# Tuning the transverse strain of Fe2CoNi5 (Pmmm) through the strain along [001] under uniaxial stress

Our aim is to find the strain along [001] under uniaxial stress at which Fe2CoNi5 (Pmmm) has a transverse strain of 0.50 %, within 0.09 %. To this end we carry out a series of PBEsol calculations in VASP. The calculations, however, can be carried out only at -2.4, -1.2, +1.2 and +2.4 %, so any answer has to come from among these settings.

Starting at +2.4 %, we obtain -0.82 %. To correct a value that is too low, we use the fact that a crystal that is stretched in one direction usually shrinks across it. It points to +1.2 % as the next setting, for which we find -0.42 %. A straight line through the last two runs reaches the target at about -1.6 %. The nearest available setting is -1.2 %, which gives 0.45 %. That falls within the tolerance, so no further runs are needed, and the search is complete after three runs.